### A screen of crystals of space group P-3m1 by density

The aim is to find, among 13 crystals of space group P-3m1, a crystal whose density is 7.22 g/cm³ to within 0.30 g/cm³. Candidates were calculated one after another using PET-OMat-S in UPET. The mean atomic mass is available for all candidates and is tabulated here.

```
candidate,mean atomic mass (u)
LiAgGe2B2,47
K4PdPtC4,51
ZnHg2TeSe2,125
V3MoC2,45
HfTi2C3,52
Co3Pd,71
Ni2Pd,75
Nb4V2C3,57
Co6Ag,66
TiCrS2,41
Si5Sn,43
HfMoN2,76
Ti2InS3,51
```

The selection is guided by earlier results for crystals of space group P-3m1: in these, a higher mean atomic mass mostly goes with a higher density.

The search begins with TiCrS2, which gives 4.49 g/cm³. To raise the result, a candidate with a higher mean atomic mass is needed. Co6Ag, at 66 u, gives 9.19 g/cm³. Linear estimate from the last two results: a mean atomic mass of about 56 u. The closest remaining candidate is Nb4V2C3, at 57 u. It gives 7.13 g/cm³. This is the crystal that was looked for, and the search concludes after three runs.